The question is which pressure gives YAl2InN4 (Pmmm) a lattice parameter c of 6.219 Å, within 0.004 Å. Runs at several settings with PBEsol in VASP answer it. For reference, the available settings are 0, 2.5, 5 and 7.5 GPa, and no others.

The search starts at 0 GPa, with a result of 6.270 Å. A value that is too high calls for a change of setting, and pressure usually shortens the lattice parameters. The next choice is 5 GPa, with a result of 6.221 Å. The value is now close enough to 6.219 Å, and the search ends after two runs.